# What biaxial strain in the (001) plane gives MgZnO2 (P-4m2) the mean nearest-neighbour distance we want?

We want the biaxial strain in the (001) plane at which MgZnO2 (P-4m2) has a mean nearest-neighbour distance of 1.9863 Å, to within 0.0007 Å, and we find it with PBE calculations in the unnamed plane-wave code. The choice is limited to the settings that can actually be calculated, namely -1.2, 0, +1.2 and +2.4 %.

To begin with, a run at +1.2 % gives 1.9959 Å. The value so far is too high. Since stretching a crystal usually moves its atoms apart, the next setting to try is -1.2 %, which gives 1.9864 Å. This is close enough to the target of 1.9863 Å, and the search stops.